The question is which pressure brings the change in volume per atom of YNbO4 (P-4m2) to −2.8 %, within 0.3 %. Calculations with PBEsol in GPAW answer it. The available settings are 5, 10, 15 and 20 GPa. No others can be run.

First setting: 15 GPa. Result: −6.8 %. Too low. A probe at 10 GPa is needed to find the direction. It yields −4.8 %. A straight line through the last two results points to roughly 5.0 GPa. The next run uses 5 GPa, the nearest setting. It yields −2.6 %. This meets the target of −2.8 % within the tolerance. The search stops after three runs.